Na2HgO2 (I4/mmm): finding the right biaxial strain in the (001) plane for a target minimum direct gap

Looking for the biaxial strain in the (001) plane that puts the minimum direct gap of Na2HgO2 (I4/mmm) at 4.052 eV to within 0.006 eV, using GLLB-SC calculations in GPAW. The structures used here were relaxed with PBE first. The available settings are limited to 0, +0.8, +1.6 and +2.4 %, and the answer must be sought among these.

Starting point 0 %, result 4.009 eV.

First run was at the edge of the available settings, and the value fell short. That leaves only settings on one side to try. Running +1.6 % next: 4.069 eV.

The linear estimate says about +1.15 %. We ran the nearest available setting, +0.8 %, and got 4.037 eV.

The target of 4.052 eV falls between the results for +0.8 % and +1.6 %, two neighbouring settings, but neither is within the tolerance. The closest is +0.8 %, at 4.037 eV. A straight line between the two results reaches 4.052 eV at about +1.17 %.